The question for SrZrAl2O6 (P4/mmm) is at which pressure its mean nearest-neighbour distance reaches 1.981 Å, within 0.002 Å. We are answering it with SevenNet-0 calculations in SevenNet. We can carry out the calculations at 0, 3, 6 and 9 GPa, and at no other settings.

First up is the run at 0 GPa, which gives 2.000 Å. So far the result is too high. Since pressure usually brings the atoms closer together, we moved to 6 GPa next, and that gave 1.984 Å. We are heading the right way and need to go further, so the next run is at 9 GPa. It comes out at 1.976 Å. We have run out of settings to try. 6 GPa and 9 GPa sit next to each other and their results straddle 1.981 Å, but neither is close enough. The better of the two is 6 GPa, giving 1.984 Å. A linear estimate places the target near 7.1 GPa.